CdCl2 (Pnnm): adjusting thickness of a film with (001) faces to reach a given electron affinity

This entry determines, by LDA calculations in GPAW, the thickness of a film with (001) faces at which CdCl2 (Pnnm) attains an electron affinity of 5.370 eV within 0.030 eV. Before these calculations I relaxed the crystal structures with a different method, r2SCAN. Only the settings 3.9, 5.8, 7.8 and 9.7 Å are open to calculation.

At 7.8 Å the result is 5.260 eV. That is too low, and one run does not show which way to go, so I make a second run at 5.8 Å. It gives 5.226 eV. Since the last step led away from the target, the next run is at 9.7 Å, on the other side. It gives 5.358 eV. This result lies close enough to 5.370 eV, and the search ends after three runs.